Among 8 sheets that contain oxygen, we look for one whose ionisation energy comes to 6.9 eV, allowing 0.1 eV either way. We calculate the ionisation energy with PBE in CP2K 2026.2, one crystal at a time. The atomic positions and cell shapes come from an earlier relaxation with PBE+D3(BJ).

Before we begin, it helps to look at the band gap of each candidate. The values come from earlier calculations and are shown below.

```
candidate,form,band gap (eV)
TaVO5,single layer,1.906
WO2,single layer,1.415
Nb2O5,single layer,2.832
Ta2Mo2O11,2 layers,2.656
PtO2,"turned 180°, O over O",1.522
CdMoTeO6,single layer,3.288
WMoO4,single layer,1.166
NbIBrO,single layer,0.791
```

Earlier results for sheets that contain oxygen show that those with a larger band gap mostly have a higher ionisation energy as well. We can use this to guide our choice among the candidates. Our first choice is WO2, and the calculation gives 6.7 eV. Too low, so next comes PtO2 with a larger band gap of 1.522 eV, giving 6.9 eV. Because this result is within the tolerance, this crystal is the one we were looking for.